The aim is to find, among 9 films with (110) faces, a crystal whose ionisation energy is 6.067 eV to within 0.070 eV. Candidates were calculated one after another using HSE03 in VASP 6.6.1. Structural relaxation was carried out beforehand with r2SCAN, and the resulting structures were used without further change.

The following table lists the band gap of each candidate, taken from earlier calculations.

| candidate | crystal structure | film | band gap (eV) |
|---|---|---|---|
| ZrCoBi(110) | half-Heusler | 4.4 Å | 0.556 |
| CuInS2(110) | I-42d | 7.8 Å | 1.553 |
| Sn4PbSe5(110) | I4/mmm | 12.0 Å | 0.910 |
| ZnO(110) | rock salt | 9.1 Å | 1.299 |
| AlP(110) | zinc blende | 17.4 Å | 1.704 |
| ZrSnS4(110) | Imma | 5.1 Å | 2.017 |
| BSb(110) | zinc blende | 3.7 Å | 1.333 |
| InSb(110) | zinc blende | 4.6 Å | 1.507 |
| BAs(110) | zinc blende | 15.2 Å | 0.831 |

For films with (110) faces, earlier results indicate that the ionisation energy is mostly higher where the band gap is larger. The choice of candidates follows this tendency.

The search begins with Sn4PbSe5(110), which gives 4.286 eV. To raise the result, a candidate with a larger band gap is needed. ZrSnS4(110), at 2.017 eV, gives 6.517 eV. The last two results define a straight line. It reaches the target at a band gap of about 1.794 eV. Among those left, AlP(110) is closest, at 1.704 eV, and gives 6.059 eV. This is the crystal that was looked for, and the search concludes after three runs.